Runs with PBEsol in SIESTA are used to find the share of Se replaced by S that brings the lattice parameter b of CuSe2 (Pnnm) to 6.1965 Å, within 0.0040 Å. Calculations are available only at 0, 6.25, 12.5 and 25 %.

The first result, at 6.25 %, is 6.1801 Å. Too low, but a single run gives no direction. A second run at 0 % gives 6.1943 Å. This is within the tolerance, so the search ends after two runs.